Using PBEsol in Quantum ESPRESSO, we compute the band gap of 14 crystals of four elements one by one until a candidate reaches 2.32 eV within 0.10 eV. The table below lists the mean atomic mass, which we know in advance for all candidates.

\begin{tabular}{lrr}
\hline
candidate & structure & mean atomic mass (u) \\
\hline
TiSiCO6 & P2 & 20.4 \\
Cr2InCuSe6 & R3 & 75.6 \\
Sc2Si3N4O3 & P-42\_1m & 23.2 \\
Al3GaSb3As & Cm & 73.9 \\
Zr2ZnPbO6 & P4/mmm & 55.1 \\
Ti4FeCoIr2 & R-3m & 86.3 \\
Cd3HgTe3Se & R3m & 124.9 \\
Al2Ga2SiO8 & Cm & 26.9 \\
Li2CdSnS4 & Pmn2\_1 & 46.7 \\
AlIn4Sb2As3 & C2 & 95.5 \\
Na2LiCuTe2 & P-6m2 & 61.9 \\
Li3Fe3PtO8 & R-3m & 34.1 \\
Nb2RuWO8 & Pmmm & 49.9 \\
LiTa2AgO6 & R-3 & 57.3 \\
\hline
\end{tabular}

The choice of candidates follows a trend seen in earlier results for crystals of four elements. In these, a higher mean atomic mass usually comes with a smaller band gap. Nb2RuWO8 comes first, with a calculated band gap of 0.00 eV. The value falls short of the target. We therefore choose Sc2Si3N4O3, whose mean atomic mass is lower at 23.2 u, and obtain 2.38 eV. This makes it the crystal sought, and the search stops here.